# How a crystal with a target Fermi velocity is picked out from crystals that contain molybdenum

The task is to find which of 13 crystals that contain molybdenum has a Fermi velocity of 7.230 ×10⁵ m/s, within 0.200 ×10⁵ m/s. For this, the Fermi velocity of one candidate after another is calculated with LDA, using ABINIT. For the relaxation of the crystal structures, which was done before these calculations, PBE had been used.

The table below gives the known mean atomic mass of all candidates.

```
candidate     structure  mean atomic mass (u)
MoSiC2             P3m1                  37.0
TaWMo2          Heusler                 139.2
TaMo2         CdI2 type                 124.3
NbWMo2          Heusler                 117.2
AlMo               Cmmm                  61.5
TiMoCN             P3m1                  42.5
NbMoN2            P-6m2                  54.2
NbW2Mo             Imm2                 139.1
CoMoSi     half-Heusler                  61.0
PtMoSi     half-Heusler                 106.4
IrMoSi     half-Heusler                 105.4
RuWMo2          Heusler                 119.2
NiMoSi     half-Heusler                  60.9
```

Earlier results for crystals that contain molybdenum show that those with a higher mean atomic mass mostly have a higher Fermi velocity. This is used to guide the choice of the next candidate.

To begin with, the Fermi velocity of PtMoSi is calculated. It is 2.389 ×10⁵ m/s. A higher mean atomic mass should bring the value up, so TaWMo2 is chosen, with 139.2 u. Its result is 7.078 ×10⁵ m/s. This crystal is therefore the one that was looked for, and the search is complete.